The task is to find the biaxial strain in the (010) plane at which MgPbO2 (Amm2) has a density of 7.869 g/cm³, give or take 0.010 g/cm³. We use PBEsol in VASP and try one setting after another. Only -1.5, -1, -0.5 and 0 % are available as settings for the runs, and any answer must be chosen from among them.

To get started, we calculate at 0 % and obtain 7.735 g/cm³.

With a value that is too low, we can use what physics tells us to pick the next setting. In this case stretching a crystal usually lowers its density, which points toward -1 %, and that setting gives 7.875 g/cm³.

That result is close enough to the target, 7.869 g/cm³, and the search ends after two runs.